## Reaching a target density in Ta2WB6 (R-3m) by varying the strain along [11-20] under uniaxial stress

Goal: a density of 12.563 g/cm³ for Ta2WB6 (R-3m), within 0.010 g/cm³, by choosing the strain along [11-20] under uniaxial stress. Method: r2SCAN, run in VASP 6.6.1. Only the settings -2, -1, 0, +1 and +2 % are open to us.

The starting point is 0 %. There the value is 12.453 g/cm³.

At this point the value is too low. A known fact helps here: stretching a crystal usually lowers its density. It points the search toward -1 %. The value for -1 % is 12.508 g/cm³.

A linear estimate from the last two runs points to about -2.0 %. The closest setting we can use is -2 %. The result there is 12.565 g/cm³.

This falls within the tolerance. No further runs are needed.